## Search for the strain along [001] under uniaxial stress that yields a target volume per atom in CoNi6Cu (P4/mmm)

For CoNi6Cu (P4/mmm), the strain along [001] under uniaxial stress yielding a volume per atom of 11.043 Å³ to within 0.005 Å³ is sought. MACE-MPA-0 calculations with MACE 0.3.16 are used for this purpose. The search was confined to the discrete settings -1.6, -0.8, 0, +0.8 and +1.6 %.

The first run, at +1.6 %, gives 11.117 Å³. The current value was too high. Given that stretching a crystal usually gives it more volume, a run at +0.8 % was carried out, and 11.091 Å³ was found. A straight line through the last two runs reaches the target at about −0.68 %. The nearest available setting, −0.8 %, gives 11.046 Å³. The result falls within the tolerance, and the search was terminated at this point.